For Ca2Ni2O5 (P4/mmm) I look for the biaxial strain in the (110) plane at which the density of states near the Fermi level comes to 0.653 states/eV per atom, within 0.004 states/eV per atom, using AM05 calculations in VASP 6.6.1. Before these calculations, the structures had been relaxed with another method, namely r2SCAN. Keep in mind that the only settings I am able to compute are 0, +1.2, +2.4 and +3.6 %.

At +2.4 % I obtain 0.675 states/eV per atom. Too high, then. I do not yet know which way to move, so I try 0 %, which gives 0.742 states/eV per atom. Drawing a straight line through the last two results, I expect the target near +3.2 %. I take the closest available setting, +3.6 %, and get 0.655 states/eV per atom. That is within the tolerance, so I stop here.

I collect every run from the steps above in the following table, in the order in which they were made.

| strain (%) | DOS within 0.2 eV of the Fermi level (states/eV per atom) |
|---|---|
| 2.4 | 0.675 |
| 0 | 0.742 |
| 3.6 | 0.655 |